Which of 11 indium-doped crystals has a substitution energy of 2.17 eV, within 0.10 eV? The substitution energy is calculated for one candidate at a time, with PBEsol in VASP 6.6.1.

Listed below, for each candidate, is the distance to the site's neighbours as obtained in earlier calculations.

| candidate | crystal structure | defect | mean distance to neighbours (Å) |
|---|---|---|---|
| RuSi | CsCl type | In-doped, cell of 32 atoms | 2.63 |
| SnAsSe3 | – | In-doped, sheet, cell of 30 atoms | 2.86 |
| Si3Ge3N8 | R3 | In-doped, cell of 28 atoms | 2.09 |
| Mg2Zn3HgS6 | P3m1 | In-doped, cell of 36 atoms | 2.56 |
| ZrAl2 | P6_3/mmc | In-doped, cell of 36 atoms | 2.71 |
| MgCu4Sn | F-43m | In-doped, cell of 24 atoms | 2.96 |
| Sr2HfSnO6 | I4/m | In-doped, cell of 40 atoms | 2.12 |
| MgZnO2 | P3m1 | In-doped, −1.5% biaxial strain in the (0001) plane, cell of 36 atoms | 2.09 |
| TiAl | P4/mmm | In-doped, cell of 32 atoms | 2.88 |
| LaCu4Pd | R3m | In-doped, cell of 24 atoms | 2.84 |
| KAlSiO4 | P6_3 | In-doped, cell of 42 atoms | 2.01 |

Earlier results for indium-doped crystals show that those with a larger distance to the site's neighbours mostly have a lower substitution energy. This was used to guide the choice of candidates.

1. For the first candidate, In-doped MgCu4Sn, a value of 0.80 eV is found.
2. A crystal with a smaller distance to the site's neighbours is required, as the last value is too low. In-doped RuSi, whose distance to the site's neighbours is 2.63 Å, yields 2.16 eV.

The target of 2.17 eV is matched within the tolerance by this crystal, and the search was closed after two runs.